**Finding the thickness of a film with (100) faces that gives LiMnAsO4 (I-4) a chosen electron affinity**

For LiMnAsO4 (I-4), the task is to find the thickness of a film with (100) faces at which the electron affinity equals 4.105 eV to within 0.020 eV. The runs below are PBE calculations done in Quantum ESPRESSO. You may choose only among 5, 7.5, 10 and 12.4 Å, since no other settings can be run.

The first run, at 7.5 Å, gives 4.423 eV.

We are above the target, but one run cannot tell us the direction. A second run at 5 Å gives 4.107 eV.

This is within the tolerance, so the search ends after two runs.